Among 11 crystals that contain lithium, one with a transverse speed of sound of 1.913 km/s, within 0.040 km/s, was sought. The transverse speed of sound was calculated for one candidate at a time with UPET at the PET-OMat-S level. The following table lists the candidates together with their known mean atomic mass.

```
candidate    structure  mean atomic mass (u)
Li2AlGa2Sn          Cm                  49.8
Li2CdSiGe2         R3m                  49.9
Li2Y2MgSn        P-6m2                  55.8
Li4Zr3Ti          I4mm                  43.7
LiLaCdSb2         Pmmm                 100.4
Li2SeS          P6_3mc                  31.2
Li4Ga4Si3Ge      P-43m                  38.6
Li4AgCl5          Immm                  31.3
LiLaNi           P-62m                  68.2
NaLiNb2O6           R3                  31.2
LiIn2Pt        Heusler                 107.9
```

The selection is guided by earlier results for crystals that contain lithium, in which a higher mean atomic mass mostly went with a lower transverse speed of sound.

A first calculation for LiIn2Pt gave 1.737 km/s.

The value falls short of the target. Accordingly, LiLaCdSb2, whose mean atomic mass is lower at 100.4 u, was calculated next and yielded 1.923 km/s.

This crystal meets the tolerance and is recorded as the result of the search, which required two runs.